# Tuning the band gap of VCrO4 (Cmcm) through the biaxial strain in the (010) plane

It is to be determined at which biaxial strain in the (010) plane a band gap of 0.397 eV ± 0.006 eV is obtained for VCrO4 (Cmcm). PBEsol calculations are run in GPAW for this. The runs are restricted to 0, +0.8, +1.6 and +2.4 %.

At 0 %, a value of 0.357 eV is found in the first run. Too low a value was returned by the first run, made at an extreme setting. This left settings on a single side, of which +0.8 % was taken next. It gave 0.397 eV. Since the tolerance is satisfied, the search stops at this point, after two runs.